The question here is which pressure gives BaLiF3 (cubic perovskite) an isotopically pure lattice thermal conductivity at 300 K of 5.36 W/(m K), within 0.10 W/(m K), and we settled it with PBEsol calculations in VASP. Calculations are available only at 0, 2, 4, 6 and 8 GPa, so the answer is limited to these settings.

Starting at 0 GPa, we obtain 2.81 W/(m K).

With the first run at an extreme setting giving too low a value, there was only one way to go, and 4 GPa was run next, giving 4.11 W/(m K).

By a linear estimate from the last two results the target lies near 7.8 GPa, so the next run was at 8 GPa, the closest available, giving 5.31 W/(m K).

That is close enough to the target, 5.36 W/(m K), and the search stops here after three runs.